## The surface energy of films that contain selenium and the search for a wanted value

Which of 10 films that contain selenium has a surface energy of 0.60 J/m², within 0.01 J/m²? To answer this, PET-MAD-S 1.6+D3(BJ) calculations are run in UPET on one candidate after another.

Earlier calculations give the mean nearest-neighbour distance for each candidate, as shown in the following table.

\begin{tabular}{lrrr}
\hline
candidate & crystal structure & film & mean nearest-neighbour distance (Å) \\
\hline
Sb2Te2Se(010) & Cm & 4.2 Å & 2.68 \\
Cd4SeS3(010) & Cm & 4.2 Å & 2.48 \\
Cd2HgTe2Se(010) & Imm2 & 6.9 Å & 2.71 \\
InAgSe2(110) & I-42d & 8.8 Å & 2.56 \\
Zn3Se2S(11-20) & P3m1 & 8.0 Å & 2.33 \\
MgZn4SeS4(11-20) & R3m & 3.9 Å & 2.27 \\
Cd5Se2S3(010) & Cm & 6.3 Å & 2.51 \\
ZnIn2Se4(101) & I-42m & 15.3 Å & 2.48 \\
Cd4HgTe4Se(100) & Imm2 & 9.1 Å & 2.72 \\
Bi2SeO2(101) & I4/mmm & 11.1 Å & 2.34 \\
\hline
\end{tabular}

Among films that contain selenium, earlier results show that those with a larger mean nearest-neighbour distance mostly have a lower surface energy. This trend guided the choice of candidates.

The first calculation is made for Cd4SeS3(010) and gives 0.46 J/m².

Since the result lies below the target, the next candidate should have a smaller mean nearest-neighbour distance. This is Zn3Se2S(11-20), with 2.33 Å, and its calculation gives 0.60 J/m².

This value meets the target within the tolerance, so this crystal is the one being looked for.